Finding the biaxial strain in the (0001) plane that gives Si5Ge9 (R3m) a chosen volume per atom

We want to know at which biaxial strain in the (0001) plane the volume per atom of Si5Ge9 (R3m) reaches 22.436 Å³, within 0.050 Å³. We answer this with MACE-MPA-0 calculations in MACE 0.3.16. Runs are available at -1.6, -0.8, 0, +0.8 and +1.6 % and at no other settings.

Starting at 0 %, we get a result of 22.195 Å³. The value obtained so far is too low. Since stretching a crystal usually gives it more volume, the next run uses +1.6 %, which gives 22.724 Å³. A straight line through the last two runs reaches the target at about +0.73 %. The nearest available setting is +0.8 %, which gives 22.457 Å³. With this result inside the tolerance, we stop after three runs.